### Search over biaxial strain in the (001) plane for a specified density of MoSiGe (I4mm)

The aim is to find the biaxial strain in the (001) plane that brings the density of MoSiGe (I4mm) to 7.911 g/cm³, within a tolerance of 0.040 g/cm³. The calculations are carried out with PBEsol in GPAW. It should be recorded that runs were possible at -3, -1.5, 0, +1.5 and +3 % and at no other settings.

The first run, at -3 %, gave 8.100 g/cm³. The present result is too high, and because stretching a crystal usually lowers its density, the appropriate side of the range is clear. The next run, at 0 %, returned 7.737 g/cm³. A linear estimate from the last two results places the target near -1.4 %. The run at -1.5 %, the closest setting available, gave 7.919 g/cm³. This result falls within the accepted tolerance around the target of 7.911 g/cm³. No further setting was tested.